Ionisation energy of SnO (single layer) as a function of biaxial strain in its plane

Which biaxial strain in its plane gives SnO (single layer) an ionisation energy of 5.32 eV, to within 0.02 eV? Calculations with PBEsol in GPAW are used to find out. Before the calculations, each structure was relaxed using PBE. Consider only 0, +1.5, +3 and +6 %, since runs at any other setting are not possible here.

We begin at 0 % and obtain 5.41 eV. The first value is too high, and it was obtained at an end of the range. Only one direction is left. Setting +3 % gives 5.23 eV. The line through the two most recent results meets the target at roughly +1.5 %. Rounded to an available setting, this is +1.5 %, giving 5.32 eV. The result is within the tolerance of the target value, so no further run is needed. The search took three runs.